Searching films with (10-10) faces for a given surface energy

Problem: which of the 11 films with (10-10) faces has a surface energy of 0.421 J/m², to within 0.080 J/m²? The surface energy is calculated with PBEsol in VASP, one candidate at a time.

The following table lists the mean nearest-neighbour distance for each candidate, taken from earlier calculations.

```
candidate,crystal structure,film,mean nearest-neighbour distance (Å)
Mg3Zn2CdTe6(10-10),P31m,6.7 Å,2.6498
MgPb3S4(10-10),R-3m,3.5 Å,2.5608
GaN(10-10),wurtzite,13.8 Å,1.9011
MgO(10-10),wurtzite,14.3 Å,1.9424
Ga3As2P(10-10),P6_3mc,10.2 Å,2.3775
Sc2Al3InN6(10-10),P31m,14.8 Å,1.9230
AlIr2Si2(10-10),P-3m1,7.1 Å,2.3739
HfAl2(10-10),P6_3/mmc,9.0 Å,2.7047
LiC6(10-10),P6/mmm,7.5 Å,1.4858
Al5GaN6(10-10),P31m,14.1 Å,1.8647
In3Sb2As(10-10),P-3m1,14.2 Å,2.8509
```

We are guided by earlier results for films with (10-10) faces: where the mean nearest-neighbour distance is larger, the surface energy is mostly lower. The first candidate is Al5GaN6(10-10). Its surface energy comes out at 2.414 J/m². The value is too high. Moving to a larger mean nearest-neighbour distance, Mg3Zn2CdTe6(10-10) (2.6498 Å) gives 0.315 J/m². From the last two results, a straight line places the target at about 2.6102 Å in mean nearest-neighbour distance. We take MgPb3S4(10-10) (2.5608 Å) and obtain 0.510 J/m². Result: no crystal found. On the evidence so far and the rule behind the search, the mean nearest-neighbour distance of the crystal sought is expected to lie between 2.5608 Å and 2.6498 Å. The remaining candidates all fall outside this range. For reference, the closest value was 0.510 J/m², obtained for MgPb3S4(10-10).